For WMoO6 (P4/mmm), we look for the pressure that brings the mean nearest-neighbour distance to 1.8574 Å, to within 0.0020 Å, using PBEsol calculations in GPAW 26.7.0. For this, the options are 0, 5, 10 and 15 GPa, with nothing outside that list.

The search opens with a run at 10 GPa. The result is 1.8697 Å.

The value so far is too high. Since pressure usually brings the atoms closer together, the next run uses 15 GPa, which gives 1.8585 Å.

Close enough to 1.8574 Å, so no further runs are needed.